Which of the 9 crystals of space group R-3m reaches a mean nearest-neighbour distance of 2.666 Å, within 0.030 Å? The candidates are calculated in turn with PBEsol, using the unnamed code. The mean atomic mass is already known for each candidate and is listed below.

```
candidate   mean atomic mass (u)
BaCaO2                      52.4
Al4C3                       20.6
Cs3K2AgSb2                 103.5
TiAlC2                      24.7
Al2PCl                      30.1
SiC4                        15.2
Ag5Br2N                     89.1
NaYS2                       44.0
In2Co3P2                    66.9
```

For crystals of space group R-3m, earlier results indicate that a higher mean atomic mass mostly goes with a larger mean nearest-neighbour distance, and the choice of candidates is guided by this.

We begin with TiAlC2, which gives 2.136 Å. Too low. We move to a higher mean atomic mass and take In2Co3P2, whose mean atomic mass is 66.9 u. The result is 2.300 Å. Since the value lies below the target, Ag5Br2N follows, with its higher mean atomic mass of 89.1 u. It yields 2.511 Å. The value is below the target, which points to a higher mean atomic mass. Accordingly, Cs3K2AgSb2 (mean atomic mass 103.5 u) is calculated and gives 3.301 Å. After four runs, the search ends without a match. The results so far, together with the rule that guided the search, place the wanted crystal at a mean atomic mass between 89.1 u and 103.5 u, yet none of the remaining candidates falls within that interval. The closest result was obtained for Ag5Br2N, at 2.511 Å.